For CaAl2 (cubic Laves), we seek the pressure that brings the density to 2.529 g/cm³, allowing a deviation of 0.004 g/cm³. The values come from VASP calculations with PBEsol. Calculations are available at 0, 0.5, 1 and 2 GPa and at no other settings.

The first run, at 0 GPa, gives 2.487 g/cm³. The value so far is too low. Since pressure raises the density, the next setting is 0.5 GPa, which gives 2.508 g/cm³.

According to a straight line through the two most recent results, the target lies at about 1.00 GPa. Since the nearest setting available is 1 GPa, the next run is made there and gives 2.528 g/cm³. Here the result agrees with the target of 2.529 g/cm³ to within the tolerance, and the search closes after three runs.